Which biaxial strain in the plane normal to [001] gives HgSe (zinc blende) a volume per atom of 30.59 Å³, within 0.03 Å³, is the question here, and calculations with PBE in the unnamed plane-wave code settle it. Only the settings -3, -2.5, -1.5, -1, -0.5, 0, +0.5, +1, +1.5 and +3 % enter the calculations, so the answer must come from among them.

The search starts at 0 %, where the result is 30.66 Å³. The current result is too high, and stretching a crystal usually gives it more volume. The next run therefore uses -1 % and yields 30.48 Å³.

From the last two runs, a linear estimate gives about -0.39 %. The nearest setting we can use is -0.5 %, which yields 30.58 Å³. This meets the target of 30.59 Å³ within the tolerance, so no further runs are needed.

For reference, the table below gives the full sequence of runs described so far.

\begin{tabular}{lr}
\hline
strain (\%) & volume per atom (Å³) \\
\hline
0 & 30.66 \\
-1 & 30.48 \\
-0.5 & 30.58 \\
\hline
\end{tabular}